**Finding the right share of Al replaced by In for a chosen density in Al6WO12 (R-3)**

We look for the share of Al replaced by In that gives Al6WO12 (R-3) a density of 7.4 g/cm³, within 0.1 g/cm³. Each run is a MACE-MPA-0+D3(BJ) calculation in MACE. Runs were possible at a fixed set of settings only. These were 0, 33.3, 50, 83.3 and 100 %.

The first run is at 83.3 %. It gives 7.0 g/cm³. That is too low. One run does not show which way to go, so we try 33.3 %. It gives 6.0 g/cm³. The value moved away from the target. The next run is at 100 %, in the other direction. The result is 7.4 g/cm³. This is close enough to the target of 7.4 g/cm³. The search stops after three runs.